The aim is to find the pressure at which the lattice parameter b of NbCl4 (C2/m) reaches 6.7776 Å, to within 0.0040 Å. This is answered with PBE+D3(BJ) calculations in VASP. The set of permitted settings is limited to 0, 0.5, 1 and 2 GPa, and any run must use one of these.

Starting at 0 GPa yields 6.7962 Å. The value so far is too high. Since pressure usually shortens the lattice parameters, the next setting lies on the side this indicates, and 0.5 GPa gives 6.7762 Å. With this the target of 6.7776 Å is met to within tolerance, and no further runs are needed.